We now ask at which biaxial strain in the (0001) plane the volume per atom of ZnS (P6_3mc) reaches 19.4 Å³, to within 0.1 Å³, and we answer this with calculations using PBE in VASP. Here the choice is limited: a run can be performed at -4.5, -3, -1.5 and 0 %, and at no other setting.

At 0 %, the first calculation gives a value of 20.2 Å³.

To correct a value that is too high, we use the fact that stretching a crystal usually gives it more volume. It points to -1.5 % as the next setting, for which we find 19.8 Å³.

If we draw a straight line through the last two results, it meets the target at roughly -3.0 %. We therefore run at -3 %, the closest setting available, and obtain 19.3 Å³.

The result therefore lies close enough to the target of 19.4 Å³, and we stop after three runs.